Among 16 crystals that contain iron, we look for a net spin moment per atom outside the frozen 4f shells of 1.461 μB, with a tolerance of 0.060 μB. The net spin moment per atom outside the frozen 4f shells is calculated with PBE in VASP 6.6.1, one crystal after another. Here are the volumes per atom of the candidates, from calculations done before.

| candidate | structure | volume per atom (Å³) |
|---|---|---|
| Nd2Fe2Pb | P4/mbm | 23.22 |
| TbFe11W | Imm2 | 12.98 |
| DyFeGe | Pnma | 18.05 |
| Tb2Fe3Si3Ge2 | Ibam | 15.49 |
| Ho3Fe2Rh2Ge4 | Immm | 18.33 |
| PrFeCo3B | P6/mmm | 13.05 |
| Tb2Zn8Fe | P4/mmm | 18.70 |
| Tb9FeMo4 | P6_3/mmc | 24.12 |
| PrErFeSi2 | C2/m | 20.01 |
| TmFe9Cu2 | R-3m | 13.01 |
| HoGaFe | Pnma | 18.41 |
| Sm2Fe17C2 | C2/m | 12.77 |
| TbFe5Sn | Pnma | 15.16 |
| Tb2Mg4Al5Fe3 | Ama2 | 18.35 |
| Dy3AlFeS7 | P6_3 | 20.00 |
| TmGa6Fe6 | Immm | 14.13 |

The choice is guided by a trend seen in earlier results for crystals that contain iron: a larger volume per atom mostly means a smaller net spin moment per atom outside the frozen 4f shells.

The first candidate is TbFe11W, and its net spin moment per atom outside the frozen 4f shells comes out as 1.594 μB.

The result is above the target. Next is TmGa6Fe6, with a larger volume per atom of 14.13 Å³, which gives 0.837 μB.

A straight line through the last two results puts the target at a volume per atom of about 13.18 Å³. Of the crystals left, PrFeCo3B comes nearest, at 13.05 Å³, and gives 0.742 μB.

With PrFeCo3B, we moved away from the target, which the rule of thumb did not predict. The volume per atom alone does not decide the outcome. The search continues. Since the value is too low, we move to TmFe9Cu2, which has a smaller volume per atom (13.01 Å³). The result is 1.509 μB.

This crystal meets the target of 1.461 μB, so the search stops after four runs.